Using PET-OMat-S in UPET 0.3.1, we calculate the maximum zone-centre phonon frequency without LO shift of 17 crystals that contain titanium in sequence until one reaches 469.98 cm⁻¹ within 20.00 cm⁻¹.

Earlier calculations give the volume per atom of each candidate:

```
candidate             volume per atom (Å³)
Pr2TiZnO6 (Fm-3m)                    12.30
TiIr4Mo (F-43m)                      15.85
Ti3Pt3SiGe2 (P3m1)                   17.62
TiTaSiGe (Pm)                        15.78
TiCoNiSi3 (R3m)                      13.77
TiTaSiGe (Pmn2_1)                    16.25
TiBe (CsCl type)                     12.60
Ti2MnPbO6 (R3)                       12.10
TiAl (WC type)                       16.62
TiNbN2 (P2/m)                        10.33
Zr2Ti2CoPt (C2/m)                    17.17
TiNiPd2Ge2 (P-6m2)                   14.78
SrTiBi2O6 (R32)                      16.82
Ti2Ni (antifluorite)                 16.64
Ti5W3 (Im-3m)                        16.27
HfTiVN3 (P3m1)                       10.12
Ti2Ta2VN5 (P-6m2)                    10.06
```

For crystals that contain titanium, a lower maximum zone-centre phonon frequency without LO shift has mostly been found together with a larger volume per atom, and the selection relies on this.

We start with TiTaSiGe (Pmn2_1), which gives 389.71 cm⁻¹.

The value is too low. Next comes TiNiPd2Ge2, with a smaller volume per atom of 14.78 Å³, giving 271.07 cm⁻¹.

The rule of thumb fails for TiNiPd2Ge2, whose result moved away from the target. The volume per atom alone does not decide the outcome. To raise the result, the search moves to a smaller volume per atom with Pr2TiZnO6 (12.30 Å³), which gives 805.04 cm⁻¹.

The last two results, joined by a straight line, point to a volume per atom of roughly 13.86 Å³. TiCoNiSi3, with 13.77 Å³, is nearest among those left and returns 339.19 cm⁻¹.

Linear estimation gives a volume per atom of about 13.36 Å³ for the target. Among the candidates left, TiBe lies nearest at 12.60 Å³, and its result is 474.10 cm⁻¹.

This crystal meets the target of 469.98 cm⁻¹ within the tolerance, so the search stops here.